### Screening crystals of space group I-42m by band gap

Our aim was to identify, among 12 crystals of space group I-42m, a crystal with a band gap of 1.62 eV to within 0.10 eV. Each candidate's band gap was calculated in turn with PBE in CP2K.

The mean atomic mass of every candidate is already known and is listed in the table below.

| candidate | mean atomic mass (u) |
|---|---|
| GaAuSe2 | 106.2 |
| Ga4As3P | 66.8 |
| Ag2AuAsO4 | 69.0 |
| CaZrAl2Se6 | 65.9 |
| La2CrO6 | 47.3 |
| ScAlIn2N4 | 44.7 |
| CdCu2SiTe4 | 97.2 |
| NaLaRu2O6 | 46.0 |
| MnAu4O4 | 100.8 |
| La2WO6 | 62.0 |
| Zr3TiO8 | 37.5 |
| La2MoO6 | 52.2 |

Since earlier work on crystals of space group I-42m found that a higher mean atomic mass usually accompanies a smaller band gap, the candidates were chosen with this in mind.

1. The first candidate was GaAuSe2, whose band gap came out as 0.00 eV.
2. That was lower than wanted, so the search continued with Ag2AuAsO4, which has a lower mean atomic mass at 69.0 u. Its result was 0.00 eV.
3. With the value below the target, we moved to NaLaRu2O6, whose mean atomic mass of 46.0 u is lower, and found 0.00 eV.
4. Since the value lay below the target, the next candidate was Zr3TiO8, which has a lower mean atomic mass of 37.5 u, and its calculation returned 3.38 eV.
5. The last two results, joined by a straight line, suggest a mean atomic mass of about 41.9 u. The nearest remaining candidate is ScAlIn2N4 (44.7 u), for which we found 1.59 eV.

That matches the target of 1.62 eV, and the search was complete.